# The band gap of GaIn3Te4 (single layer) and the biaxial strain in its plane needed to hit the target

My goal was a band gap of 0.944 eV for GaIn3Te4 (single layer), within 0.050 eV, by adjusting the biaxial strain in its plane. I did the calculations in SIESTA at the BLYP level. The crystal structures I started from were relaxed with PBE. I can't choose the setting freely. The runs can be done at 0, +1.5, +3 and +4.5 % and at no other values.

The first calculation was at 0 %. It came out at 1.294 eV. The value from my first run was too high, and that run had used the last setting available in that direction. That left one side only, so I tried +1.5 % and got 1.050 eV. That moved toward the target, though not enough. I continued to +4.5 % and got 0.609 eV. With +1.5 % and +4.5 % on either side of the target, the next run was at +3 %. It gave 0.817 eV. I could not find a setting within the tolerance. The target, 0.944 eV, lies between what I got for +1.5 % and for +3 %, which are next to each other in the list. +1.5 % is closer, with 1.050 eV, and linear interpolation suggests the target would be reached near +2.2 %.